Take Bi4AsBrO4 (C2/m). We change its pressure until the density is 8.961 g/cm³, within 0.010 g/cm³. The calculations are PBEsol, done in CP2K. There are runs at 0, 0.5, 1 and 2 GPa. Those are the only settings we can use.

We start at 1 GPa. The result is 9.089 g/cm³. Right now we are too high. From physics, pressure raises the density. So the next run should use 0.5 GPa. That run gives 9.021 g/cm³. Draw a straight line through the last two runs. It hits the target at about 0.06 GPa. The nearest setting we can use is 0 GPa, and it gives 8.956 g/cm³. This is close enough to 8.961 g/cm³. We are done, after three runs.

Below is the full list of runs. Each row is one run, in the order it was made.

| pressure (GPa) | density (g/cm³) |
|---|---|
| 1 | 9.089 |
| 0.5 | 9.021 |
| 0 | 8.956 |